## Selection among films with (11-20) faces by ionisation energy

Among 10 films with (11-20) faces, which one has an ionisation energy of 5.36 eV, to within 0.03 eV? Candidates are calculated one after the other with LDA in SIESTA. All calculations were performed on structures that had been relaxed beforehand with r2SCAN. Earlier calculations provide the band gap for every candidate, as summarised in the following table.

```json
[
  {"candidate": "CdHg2Te3(11-20)", "crystal structure": "P3m1", "film": "4.6 Å", "band gap (eV)": 1.7},
  {"candidate": "SnPb4TeS4(11-20)", "crystal structure": "R3m", "film": "4.2 Å", "band gap (eV)": 1.3},
  {"candidate": "Ga2InB2Sb5(11-20)", "crystal structure": "R3m", "film": "4.1 Å", "band gap (eV)": 1.1},
  {"candidate": "Zn2HgTe3(11-20)", "crystal structure": "P3m1", "film": "8.8 Å", "band gap (eV)": 1.4},
  {"candidate": "AlGaPN(11-20)", "crystal structure": "P3m1", "film": "8.7 Å", "band gap (eV)": 0.7},
  {"candidate": "MgZn2Cd2Te5(11-20)", "crystal structure": "R3m", "film": "8.9 Å", "band gap (eV)": 1.8},
  {"candidate": "LiTaO2(11-20)", "crystal structure": "P6_3/mmc", "film": "7.2 Å", "band gap (eV)": 0.2},
  {"candidate": "Ge4SnTe4Se(11-20)", "crystal structure": "R3m", "film": "4.2 Å", "band gap (eV)": 0.9},
  {"candidate": "Pb2TeS(11-20)", "crystal structure": "R-3m", "film": "4.4 Å", "band gap (eV)": 1.4},
  {"candidate": "Si(11-20)", "crystal structure": "R-3", "film": "11.7 Å, H-capped", "band gap (eV)": 0.6}
]
```

The selection of candidates is guided by earlier results for films with (11-20) faces, in which a larger band gap mostly goes with a higher ionisation energy.

For SnPb4TeS4(11-20), the first crystal considered, the calculation gives 4.68 eV. Since the result falls short of the target, the next candidate should have a larger band gap. MgZn2Cd2Te5(11-20), at 1.8 eV, is selected and yields 5.51 eV. The straight line through the two latest results reaches the target at a band gap near 1.7 eV. CdHg2Te3(11-20), whose band gap of 1.7 eV is the closest among those left, gives 5.43 eV. This is too high, so a crystal with a smaller band gap is chosen next: Zn2HgTe3(11-20), with a band gap of 1.4 eV. It gives 5.37 eV. This crystal is therefore the one sought, and the search ends after four runs.